Search over pressure for the band gap of ZnTe (zinc blende)

The question is which pressure brings the band gap of ZnTe (zinc blende) to 1.327 eV, within 0.009 eV. It is answered with PBEsol in VASP. The data set covers 0, 0.5, 1, 1.5 and 2 GPa and no other settings.

The search begins at 2 GPa, with a result of 1.410 eV. At the end setting of the first run, the value was too high. So the search can only move one way. 1 GPa comes next, with a result of 1.325 eV. The result is within the tolerance, so no further run is needed.